This search looks for the biaxial strain in the (0001) plane that gives SiGe (P-6m2) a Debye temperature of 427 K, allowing 1 K. All runs are done in Quantum ESPRESSO with PBEsol. For this search, runs are limited to 0, +1.2, +2.4 and +3.6 %.

Run 1 is made at +2.4 %. Result: 437 K. This is above the target. One run does not show which direction lowers the value, so a second run is made at 0 %. It gives 450 K.

The last two runs define a straight line that meets the target at about +4.2 %. At +3.6 %, the nearest setting available, the result is 427 K. The result matches 427 K within the tolerance. The search ends here.

The table that follows summarizes every run, in the order in which it was made.

| strain (%) | elastic Debye temperature (K) |
|---|---|
| 2.4 | 437 |
| 0 | 450 |
| 3.6 | 427 |